### Finding the biaxial strain in the (010) plane that gives MnFeNiPt (Pmmm) a chosen mean nearest-neighbour distance

Using PBE in GPAW, we look for the biaxial strain in the (010) plane that brings the mean nearest-neighbour distance of MnFeNiPt (Pmmm) to 2.626 Å, within 0.001 Å. The set of allowed settings is limited to 0, +0.8, +1.6 and +2.4 %.

At 0 %, the first run gives a value of 2.631 Å. The first run was made at an extreme setting, and the result was above the target. This leaves settings on one side only. We therefore try +1.6 % next and obtain 2.621 Å.

The last two runs define a straight line, which crosses the target at about +0.80 %. At +0.8 %, the nearest available setting, the result is 2.626 Å. This is within the tolerance, so the search ends after three runs.